Looking through crystals that contain calcium for the right volume per atom

Which of the 11 crystals that contain calcium has a volume per atom of 14.5 Å³, give or take 0.7 Å³? I checked one candidate at a time with r2SCAN calculations in the unnamed plane-wave code.

Each candidate's mean atomic mass was known in advance:

```
candidate	mean atomic mass (u)
CaLaMg4 (F-43m)	46
CaHf2SnO6 (Amm2)	61
Ba4CaO5 (I4/m)	67
CaF2 (fluorite)	26
CaCO3 (R-3c)	20
CaAl2Te4 (P-42m)	86
Sr2CaGa3Ge3H3 (R3)	54
Ba2SrCaNb2O9 (P-3m1)	49
Ca3MgC8 (Immm)	20
SrCaZr2O6 (Fm-3m)	41
CaPb2 (Pnma)	151
```

To choose, I relied on what earlier results show for crystals that contain calcium: where the mean atomic mass is higher, the volume per atom is mostly larger too.

1. First up was Ba4CaO5, with a result of 19.8 Å³.
2. To bring the value down, I chose SrCaZr2O6, with a lower mean atomic mass of 41 u, and it gave 14.1 Å³.

That puts it within the tolerance, so I stopped the search with this crystal.